The aim is to find the pressure that brings the lattice parameter c of TiO2 (I4_1/amd) to 9.28 Å, with a tolerance of 0.02 Å. Runs were done with SevenNet-l3i5+D3(BJ) in SevenNet. Apart from 0, 3, 6, 9 and 12 GPa, no settings are accessible to the runs.

At 0 GPa, a value of 9.60 Å is obtained. The value so far is too high. Since pressure usually shortens the lattice parameters, the next run uses 3 GPa, which gives 9.49 Å. The linear estimate based on the last two points is about 8.7 GPa. Since 9 GPa is the nearest setting that can be used, it was run next and yields 9.27 Å. With this, the tolerance is satisfied and the search was stopped.